# Dependence of the band gap of YHSe (P-6m2) on the strain along [11-20] under uniaxial stress

The question here is which strain along [11-20] under uniaxial stress gives YHSe (P-6m2) a band gap of 1.36 eV, within 0.01 eV. It is answered by a series of PBEsol calculations in VASP. Calculations are available only at the settings -2.4, -1.2, 0, +1.2 and +2.4 %.

A first calculation at -2.4 % gives a value of 1.49 eV.

First run: extreme setting, value too high. Only the settings on one side remain, so -1.2 % comes next. Result: 1.42 eV.

A straight line through the last two runs reaches the target at about -0.2 %. The nearest available setting is 0 %, which gives 1.36 eV.

The result falls within the tolerance, which ends the search after three runs.

The table below lists all runs described above, in the order in which they were carried out.

<table>
<tr><th>strain (%)</th><th>band gap (eV)</th></tr>
<tr><td>-2.4</td><td>1.49</td></tr>
<tr><td>-1.2</td><td>1.42</td></tr>
<tr><td>0</td><td>1.36</td></tr>
</table>